Finding the pressure that gives Ta2C (CdI2 type) a wanted lattice parameter c

For Ta2C (CdI2 type) I look for the pressure that brings the lattice parameter c to 4.8258 Å within 0.0050 Å. The runs are PET-MAD-S 1.6 calculations done in UPET. The available settings are limited to 0, 5, 10, 15 and 20 GPa. No other settings can be run.

The first run, at 5 GPa, gives 4.8980 Å. I next try 15 GPa, because the current value is too high and pressure usually shortens the lattice parameters. The run gives 4.8488 Å.

The linear estimate through the last two points is 19.7 GPa. Taking the nearest available setting, 20 GPa, I obtain 4.8267 Å. This result lies close enough to 4.8258 Å, and the search ends after three runs.